Finding the biaxial strain in the (001) plane that gives MgSn5O6 (P4mm) the wanted band gap

Question: which biaxial strain in the (001) plane brings the band gap of MgSn5O6 (P4mm) to 0.87 eV, within 0.01 eV? We use rev-vdW-DF2 calculations in VASP to find out. You can run the calculation at 0, +0.75, +1.5 and +2.25 %, but at no other setting.

The search starts at 0 %, with a result of 0.69 eV. Our first run took an end setting. The value came out too low. So we can only move in one direction. We try +1.5 % and get 0.87 eV. That meets the target of 0.87 eV. No more runs are needed.